## Screening crystals of space group Fm-3m by band gap

This entry identifies which of 11 crystals of space group Fm-3m has a band gap of 2.46 eV, within 0.10 eV. It calculates the band gap for one candidate at a time with RPBE in PySCF. Before these calculations, a relaxation with PBEsol fixed the crystal structures. Each candidate comes with a known mean atomic mass, given below.

| candidate | mean atomic mass (u) |
|---|---|
| Li6Br3N | 30 |
| Cs2LiMoF6 | 48 |
| Ba2TaBiS6 | 86 |
| Cs3Sb | 130 |
| Ba2ZrTiO6 | 51 |
| Rb2LiMoF6 | 39 |
| Ba2TaBiO6 | 76 |
| WMo3 | 118 |
| W3Mo | 162 |
| SrTi2PbO6 | 49 |
| K2TaCl6 | 52 |

Among crystals of space group Fm-3m, a higher mean atomic mass mostly goes with a smaller band gap, according to earlier results. The search uses this to choose candidates.

Rb2LiMoF6 comes first and gives 2.20 eV.

The value is too low, so Li6Br3N, with a lower mean atomic mass of 30 u, comes next and gives 2.43 eV.

The search ends here, after two runs, with this crystal as the answer.